Which of 13 crystals of three elements has a maximum zone-centre phonon frequency without LO shift of 126.68 cm⁻¹, within 30.00 cm⁻¹? The maximum zone-centre phonon frequency without LO shift is calculated for one candidate at a time, with MACE-MPA-0 in MACE 0.3.16.

We start from earlier calculations. They give the following mean nearest-neighbour distance for the candidates.

| candidate | structure | mean nearest-neighbour distance (Å) |
|---|---|---|
| B4PN3 | P-43m | 1.69 |
| Co3Au3Sn2 | Amm2 | 2.62 |
| InBP2 | R3m | 2.13 |
| ScB3O6 | C2 | 1.45 |
| Mg3Te2S | I-4m2 | 2.67 |
| KPbAs | P6_3/mmc | 3.17 |
| Mg3Hf2O7 | Cmc2_1 | 2.05 |
| Hf5CN4 | R-3m | 2.26 |
| ZrMoSi | P-62m | 2.64 |
| FeCoAs2 | Pmn2_1 | 2.31 |
| Nb6InSi | Pm-3 | 2.63 |
| Si3Sn3Pb4 | Cm | 2.64 |
| InAgPt6 | P4/mmm | 2.83 |

For crystals of three elements, earlier results help. When the mean nearest-neighbour distance is larger, the maximum zone-centre phonon frequency without LO shift is mostly lower. The choice follows this trend. The search begins with FeCoAs2. It gives 286.87 cm⁻¹. Above target, so the search turns to a larger mean nearest-neighbour distance. Nb6InSi has 2.63 Å and gives 210.52 cm⁻¹. A straight line through the last two results puts the target at a mean nearest-neighbour distance of about 2.98 Å. Of those left, InAgPt6 comes nearest, at 2.83 Å. It gives 171.21 cm⁻¹. The linear estimate is a mean nearest-neighbour distance of about 3.06 Å. Nearest among the rest is KPbAs, with 3.17 Å. Its result is 111.07 cm⁻¹. It meets the tolerance. This crystal is the answer, found after four runs.